## Tuning the lattice parameter b of In12CuAg2Au (Pmm2) through the pressure

I looked for the pressure at which In12CuAg2Au (Pmm2) has a lattice parameter b of 5.904 Å, within 0.003 Å. The runs used r2SCAN in GPAW. The calculations can only be done at 0, 0.5, 1 and 2 GPa, so those are the values to pick from.

The starting point was 0.5 GPa, which gave 5.944 Å. We are too high at this point. It is known that pressure usually shortens the lattice parameters. That points to 2 GPa, which gives 5.905 Å. This lies within the tolerance of the target. The search took two runs.